### On finding a specified mean nearest-neighbour distance among crystals that contain vanadium

One of 8 crystals that contain vanadium is to be identified whose mean nearest-neighbour distance comes to 2.01 Å, within 0.02 Å. The candidates are calculated in turn with PBEsol in the unnamed code. The candidates are listed below with their mean atomic mass, which is known beforehand.

| candidate | structure | mean atomic mass (u) |
|---|---|---|
| V2O5 | P2_1/c | 25.98 |
| VRh3 | Cu3Au type | 89.92 |
| V5In | Cmmm | 61.59 |
| VMoC | P2/m | 52.97 |
| TiV3Al2C2 | P3m1 | 34.83 |
| VInO3 | Pnma | 42.75 |
| ZrVCN | P3m1 | 42.05 |
| V2In | I4/mmm | 72.23 |

Within crystals that contain vanadium, those with a higher mean atomic mass have in earlier results mostly shown a larger mean nearest-neighbour distance. The next candidate is chosen with this in mind.

1. Starting with VMoC, one obtains 2.04 Å.
2. Since the value is too high, the search moves to a lower mean atomic mass and takes VInO3 (42.75 u), which yields 2.02 Å.

The crystal sought has thereby been found, after two runs in total.